Calculations with mBEEF, performed in VASP, are used to determine the biaxial strain in the (0001) plane at which WSe2 (P6_3/mmc) attains a band gap of 1.04 eV, within 0.03 eV. Structural relaxation preceded these calculations and was performed with r2SCAN+D3(BJ). Results may be obtained at 0, +0.75, +1.5 and +2.25 %, but not at intermediate or other settings.

Starting at 0 %, the calculation gives 1.25 eV. At the limit of the range the value obtained was higher than required. The search therefore moves inward to +1.5 %, for which the calculation gives 1.10 eV. A linear estimate from the last two runs places the target near +2.10 %. The closest available setting is +2.25 %, which gives 0.96 eV. No setting was found. The results for +1.5 % and +2.25 % enclose the target of 1.04 eV without either lying within the tolerance. A straight line between them meets the target at about +1.82 %. Of the two, +1.5 % gives the nearer value, 1.10 eV.